Setting the work function of MnZnTe2 (P-3m1) by varying the thickness of a film with (10-10) faces

Calculations with PBE in GPAW are used to find a thickness of a film with (10-10) faces for MnZnTe2 (P-3m1). At that setting, the work function should equal 4.82 eV within 0.01 eV. Runs are possible at 3.6, 7.1, 10.7 and 14.2 Å, and at no other setting.

The first setting is 7.1 Å. It gives 4.78 eV. The value is below the target. The direction to move is not yet known, so we try 10.7 Å. The result is 4.80 eV.

The last step went the right way, but not far enough. The next run is at 14.2 Å, further on. It gives 4.82 eV. This is within the tolerance. No further run is needed.